For HgPbTe2 (R-3m), we look for the pressure that gives a mean nearest-neighbour distance of 3.100 Å, accepting a deviation of 0.004 Å. The runs are done with VASP 6.6.1 at the PBE level. In this protocol, the allowed settings are fixed to 0, 1, 2 and 4 GPa. Intermediate settings cannot be run.

We begin with 0 GPa, which yields 3.148 Å. Known from physics: pressure usually brings the atoms closer together. With the current value too high, the search moves to 1 GPa and obtains 3.124 Å. The last two runs, joined by a straight line, point to roughly 2.0 GPa. At 2 GPa, the nearest setting available, the result is 3.102 Å. That is close enough to the target, and no further run is needed.